At which pressure does the maximum zone-centre phonon frequency without LO shift of LaAlO3 (cubic perovskite) reach 718.81 cm⁻¹, within 4.00 cm⁻¹? Calculations with WC in GPAW are used to answer this question. Calculations are available only at the following settings: 0, 3, 6, 9 and 12 GPa.

The search begins at 0 GPa, where the result is 679.49 cm⁻¹.

The search began at the very edge of the available settings, and that first result fell short. The next step was therefore 3 GPa, and it produced 698.72 cm⁻¹.

On a linear estimate from the last two runs, the target lies near 6.1 GPa. The nearest setting on offer is 6 GPa, with a result of 716.90 cm⁻¹.

The result falls within the tolerance, which concludes the search.